# Finding the biaxial strain in the (0001) plane that gives CuSe (P6_3/mmc) the wanted volume per atom

We want to find the biaxial strain in the (0001) plane at which CuSe (P6_3/mmc) has a volume per atom of 19.50 Å³, within 0.07 Å³. The runs are done with LDA in CP2K 2026.2. Keep in mind that calculations are available only at -2.4, -1.2, 0, +1.2 and +2.4 %, so the answer has to be one of these settings.

The calculation at 0 % comes out at 19.13 Å³.
So far the result is too low. Recall that stretching a crystal usually gives it more volume. Following that, we try +1.2 % next and obtain 19.49 Å³.
The result lies within the tolerance, and we are done.